Sought: the pressure at which Cu3Ru5 (Im-3m) has a change in volume per atom of -3.7 %, within 0.2 %. Calculated with SevenNet-0 in SevenNet. The settings open to calculation are 2, 4, 6 and 8 GPa, and no others.

Starting at 4 GPa gives -2.3 %.

Too high. With one run the direction is unknown, so a second run is made at 6 GPa: -3.3 %.

Not far enough yet. A run further on, at 8 GPa, yields -4.3 %.

No available setting gives -3.7 % within the tolerance. It falls between the results for 6 GPa and 8 GPa, and the closer of these is 6 GPa, with -3.3 %. Linear interpolation suggests about 6.8 GPa.